**Films with (001) faces: screening by ionisation energy**

Which of 14 films with (001) faces has an ionisation energy of 5.253 eV, within 0.200 eV? To answer this, the ionisation energy is computed for each candidate in turn, with PBEsol in SIESTA. The structures used here had been relaxed previously with a separate method, r2SCAN. For each candidate, the band gap has been determined in earlier calculations:

| candidate | crystal structure | film | band gap (eV) |
|---|---|---|---|
| ZnSb(001) | Pbca | 8.1 Å | 0.652 |
| Ta2O5(001) | C2/c | 8.1 Å | 2.970 |
| LuVO4(001) | I4_1/a | 5.5 Å | 2.951 |
| MgH2(001) | rutile | 13.5 Å | 3.150 |
| Sr2PdO3(001) | Immm | 12.7 Å | 0.211 |
| NaSb(001) | P2_1/c | 11.0 Å | 0.846 |
| AgReO4(001) | I4_1/a | 5.7 Å | 1.988 |
| Sc2AlN3(001) | I4/mmm | 6.5 Å | 0.650 |
| TaInO4(001) | P2/c | 5.2 Å | 2.634 |
| Y2HfO5(001) | Cmcm | 10.8 Å | 3.492 |
| HfTiO4(001) | C2/m | 19.4 Å | 3.134 |
| YWN3(001) | C2/c | 5.8 Å | 1.699 |
| Cu2S(001) | P4_32_12 | 10.4 Å | 1.143 |
| MgZnO2(001) | I4_1/amd | 4.3 Å | 1.515 |

Earlier results for films with (001) faces show that a larger band gap mostly goes with a higher ionisation energy. This tendency guided the choice of candidates.

The first calculation, for TaInO4(001), yields an ionisation energy of 6.759 eV. To lower the result, a candidate with a smaller band gap is selected: YWN3(001) (1.699 eV), giving 5.117 eV. This crystal is therefore the one sought.